Which of 9 crystals of three elements has a mean nearest-neighbour distance of 2.40 Å, within 0.03 Å? To answer this, the mean nearest-neighbour distance is calculated for one candidate at a time with SevenNet-0 in SevenNet. Known values of mean atomic mass for the candidates are as follows.

```
candidate  structure  mean atomic mass (u)
Zn3BeS4         P3m1                    42
NbGa10Mo         R-3                    74
Au4PbBi        F-43m                   201
Hf3Ge3N8          R3                    62
NbCuO3          R-3c                    41
MgGaAu         P-62m                    97
CoNi2Si6      I4/mmm                    38
Ga3InP4           Pm                    56
MnFeNi6         Cmmm                    58
```

Among crystals of three elements, a higher mean atomic mass has mostly gone with a larger mean nearest-neighbour distance in earlier results, and the choice of candidates is guided by this.

For MnFeNi6, the first candidate, the mean nearest-neighbour distance comes out at 2.49 Å.

This is too high, so the next candidate has a lower mean atomic mass: Zn3BeS4, with 42 u. It gives 2.27 Å.

The last two results, taken on a straight line, point to a mean atomic mass of about 51 u. Of those still untried, Ga3InP4 (56 u) lies closest, and it gives 2.40 Å.

Being within the tolerance, this crystal satisfies the search, and no further candidates are examined.